## A screen of films with (110) faces for a chosen maximum atomic spin moment

We search 11 films with (110) faces for one with a maximum atomic spin moment of 2.20 μB, within 0.10 μB, computing candidates one by one with PBEsol in VASP. Prior to these calculations, each structure was relaxed using PBE.

Known values of the density of states near the Fermi level, taken from earlier calculations, are given for all candidates in the table.

\begin{tabular}{lrrr}
\hline
candidate & crystal structure & film & DOS within 0.2 eV of the Fermi level (states/eV per atom) \\
\hline
RuMo(110) & CsCl type & 6.6 Å & 1.57 \\
BeCo(110) & CsCl type & 11.0 Å & 1.05 \\
Li3Al2Fe3(110) & – & 8 Å, Li at the surface & 0.77 \\
Fe(110) & – & 10 Å, Fe at the surface & 1.15 \\
MnAl2Ni(110) & P4/mmm & 7.9 Å & 0.54 \\
CrAu4(110) & I4/m & 13.8 Å & 0.48 \\
FeRu(110) & CsCl type & 10.5 Å & 1.46 \\
Fe3Ru2(110) & – & 10 Å, Ru at the surface & 1.21 \\
ZrCrRu2(110) & P4/mmm & 8.9 Å & 1.31 \\
Al5Fe2Ni7(110) & – & 14 Å, Fe at the surface & 0.68 \\
MnNi2Ge(110) & Heusler & 8.2 Å & 0.67 \\
\hline
\end{tabular}

Earlier results for films with (110) faces show that those with a higher density of states near the Fermi level mostly have a smaller maximum atomic spin moment. This guides the choice of candidates. Starting from RuMo(110), the calculated maximum atomic spin moment is 0.23 μB. The value lies below the target. Next is Li3Al2Fe3(110), whose density of states near the Fermi level of 0.77 states/eV per atom is lower, and it gives 2.16 μB. Here the search ends, since this is the crystal that was looked for.